We want a crystal with an effective electron mass of 0.214 mₑ, within 0.010 mₑ, from a list of 13 crystals that contain calcium. Method: PBE, program: unnamed code, one candidate per run. Each candidate's band gap is known from previous calculations and listed below.

\begin{tabular}{lr}
\hline
candidate & band gap (eV) \\
\hline
BaCaZr2O6 (P4/mmm) & 3.2 \\
Ca4SnPbO8 (P2/m) & 2.0 \\
Ca2TaSbO6 (I4/m) & 1.7 \\
SrCaHf2O6 (I-42m) & 4.2 \\
CaZrO3 (cubic perovskite) & 3.3 \\
BaSrCa2Ti4O12 (I4/mmm) & 1.8 \\
SrCaGe (Pnma) & 0.5 \\
Ca2BrCl3 (P-6m2) & 4.0 \\
SrCaZr2O6 (Cmmm) & 3.3 \\
SrCaSi (Pnma) & 0.4 \\
Ca2ZrSnO6 (I4/m) & 4.0 \\
SrCaSn2O6 (P4/mmm) & 1.2 \\
CaCdPF (P4/nmm) & 1.1 \\
\hline
\end{tabular}

The choice is guided by earlier results for crystals that contain calcium, where a larger band gap mostly came with a larger effective electron mass. Run 1 is Ca2BrCl3, and the effective electron mass comes out as 0.508 mₑ. The last result is above the target, so the search moves to a smaller band gap. BaSrCa2Ti4O12, with 1.8 eV, gives 0.584 mₑ. That went the wrong way for BaSrCa2Ti4O12. Band gap clearly isn't the whole story, but the search goes on. Since the value exceeds the target, the next candidate is SrCaSi, whose band gap is smaller at 0.4 eV. Its result is 0.210 mₑ. This one fits 0.214 mₑ within the tolerance, so the search ends here after three runs.